On the share of Ta replaced by W required for a given shear modulus of Ta (bcc)

Calculations with PET-MAD-S 1.6, performed in UPET 0.3.1, are used to determine the share of Ta replaced by W at which Ta (bcc) attains a shear modulus of 38.20 GPa, to within 1.00 GPa. The set of settings at which calculations were possible is limited to 0, 25, 50, 75 and 100 %.

A first run is made at 100 %, giving 125.76 GPa. A value that is too high at an extreme setting leaves only one direction open. Accordingly, 50 % was examined next, and it gave 57.65 GPa. A linear estimate from the last two runs places the target near 36 %. The closest setting that can be used is 25 %, and there the value is 42.70 GPa. Although the previous step brought the value closer to the target, it did not go far enough. The next run is made further on, at 0 %, and yields 35.75 GPa. No available setting meets the target. The target of 38.20 GPa lies between the results for the neighbouring settings 0 % and 25 %, yet neither result falls within the tolerance. The closer of the two is 0 %, with 35.75 GPa. Linear interpolation between them reaches the target at approximately 9 %.

A summary of all runs, in the sequence in which they were made, is provided below.

| share replaced (%) | shear modulus (GPa) |
|---|---|
| 100 | 125.76 |
| 50 | 57.65 |
| 25 | 42.70 |
| 0 | 35.75 |